The target is an effective hole mass of 1.54 mₑ, within 0.10 mₑ. The candidates are 13 crystals that contain silicon. One candidate at a time is calculated with PBE in VASP.

Each candidate has a minimum direct gap from earlier calculations. These values are collected in the table.

| candidate | structure | minimum direct gap (eV) |
|---|---|---|
| ZnSiO3 | R-3 | 3.817 |
| Sc2HfSiO7 | Cm | 4.567 |
| Si4GeC5 | I-4m2 | 1.585 |
| ZrSiSn2O6 | Amm2 | 2.040 |
| HfTiSi2N4O2 | P1 | 2.473 |
| ZrHf2SiO8 | Pmm2 | 1.651 |
| Hf4SiGeSn2O16 | Pmmm | 1.891 |
| Si4Ge5Sn | Cm | 0.515 |
| HgSiO3 | C2/m | 0.485 |
| SiGeO4 | Pmmm | 2.604 |
| HfSi2C3 | P3m1 | 1.147 |
| Zr2TiSiO8 | I-4m2 | 3.505 |
| Zr2HfSi3C6 | P31m | 0.955 |

Among crystals that contain silicon, a larger minimum direct gap mostly goes with a larger effective hole mass. This rule comes from earlier results. It is used to pick the next candidate.

The calculation for Hf4SiGeSn2O16 comes first. Its effective hole mass is 1.73 mₑ. The value is too high. The search moves to a smaller minimum direct gap. For ZrHf2SiO8, with 1.651 eV, the result is 1.49 mₑ. This result meets the target of 1.54 mₑ. The search ends with this crystal.